Selecting crystals that contain cobalt by transverse speed of sound

Among 10 crystals that contain cobalt, one with a transverse speed of sound of 2.33 km/s within 0.02 km/s is sought. EAM calculations in LAMMPS 22 Jul 2025 treat one candidate at a time.

Known mean nearest-neighbour distance of the candidates, from earlier calculations:

```
candidate,structure,mean nearest-neighbour distance (Å)
FeCo3,C2/m,2.51
FeCo2Ni,I-4m2,2.51
FeCoNiPd,P2/m,2.58
CoNi3Cu4,R3m,2.51
Al2CoCu2,R3m,2.59
Co2CuAg,Cm,2.56
FeCo2Pd2,C2/m,2.56
CoNi2Pt,Cmmm,2.53
Fe7Co5Ni2,P2/m,2.46
Fe2CoNi2Pd3,Amm2,2.60
```

In earlier results for crystals that contain cobalt, those whose mean nearest-neighbour distance is larger mostly have a lower transverse speed of sound. The selection follows this rule, restricted to crystals that contain cobalt.

Starting with CoNi3Cu4, the calculated transverse speed of sound is 2.79 km/s.

The result exceeds the target. Next is Al2CoCu2, whose mean nearest-neighbour distance is larger at 2.59 Å, and it gives 2.25 km/s.

Linear estimate: a mean nearest-neighbour distance of about 2.58 Å. The nearest remaining candidate, FeCoNiPd (2.58 Å), gives 2.34 km/s.

This matches the target of 2.33 km/s within the tolerance, so the crystal is the one looked for.